At what thickness of a hydrogen-capped film with (0001) faces does the electron affinity of Si (P6_3/mmc) come to 3.94 eV, within a tolerance of 0.02 eV? This is settled by calculations at the PBEsol level in VASP. Calculations are, however, available only at 6.3, 9.5, 12.6 and 15.8 Å, so the answer must be drawn from these settings alone.

At 6.3 Å, the calculation yields 3.63 eV. 9.5 Å is taken next, because the first run, made at the outermost setting, returned a value that was too low and so left only one direction open. The value at 9.5 Å is 3.82 eV. The change was in the right sense but too small, and 15.8 Å, beyond the last setting, is tried next. This yields 3.95 eV. With the target met to within the tolerance, nothing further is required.